For Si3Ge3N8 (P-6), which biaxial strain in the (0001) plane gives a minimum direct gap of 3.442 eV, within 0.001 eV? We answer this with calculations in VASP 6.6.1, using PBEsol. Only the settings -3, -2, -1 and 0 % are available for calculation.

Starting at 0 %, we obtain 3.188 eV. With the first run already at an end of the range and its value too low, there was just one direction left to go. Moving that way to −1 % gave 3.349 eV. Drawing a straight line through the last two results, we expect the target at about −1.6 %. The nearest setting we can use is −2 %. It gives 3.440 eV. Moving in the same direction, since the last step did not go far enough, we try −3 % and obtain 3.442 eV. The value lies inside the tolerance, so the search finishes with four runs.